We search for the biaxial strain in the (0001) plane that brings the density of Al2AsP (R3m) to 2.95 g/cm³ within 0.01 g/cm³, using PET-MAD-S 1.6 in UPET. We can run calculations only at -2.4, -1.2, 0, +1.2 and +2.4 %.

The search begins at 0 %, which gives 3.06 g/cm³. The current result is too high, and stretching a crystal usually lowers its density. The search therefore tries +1.2 % next and obtains 3.00 g/cm³. The linear estimate from the last two runs puts the target near +2.2 %. We run the closest setting, +2.4 %, and get 2.95 g/cm³. That meets the target of 2.95 g/cm³ within the tolerance, and the search stops.